We wish to determine the pressure that brings the volume per atom of CdCoB2 (Amm2) to 10.53 Å³, to within 0.03 Å³. The calculations are made in VASP with PBEsol. The calculations can be carried out only at the following settings: 0, 2.5, 5 and 7.5 GPa.

Our starting point is 0 GPa, which gives 10.70 Å³. The value so far is too high. We know that pressure lowers the volume per atom, so the next setting to try is 2.5 GPa. It gives 10.51 Å³. With this result the target is met within the tolerance. In total the search required two runs. If we interpolate between the results, we find that exactly 10.53 Å³ would be obtained at approximately 2.24 GPa.